# Finding the strain along [010] under uniaxial stress that gives WO3 (P2_1/c) the minimum direct gap I want

The question is at which strain along [010] under uniaxial stress the minimum direct gap of WO3 (P2_1/c) reaches 3.18 eV, within 0.01 eV, and HSE06@PBE calculations in GPAW are used to find it. The geometries used here come from an earlier relaxation with PBEsol. Only -4.5, -3, -1.5 and 0 % are available as settings for the runs.

At 0 %, the first result is 3.11 eV. The first run used the setting at the very end of the range, and its result was too low, so the search continued with the settings on the only side left, beginning with -3 %. It gave 3.23 eV.

A linear estimate from the last two results points to roughly -1.8 %. Running at -1.5 %, the nearest setting to that, gives 3.18 eV. That falls within the tolerance, so no further runs are needed.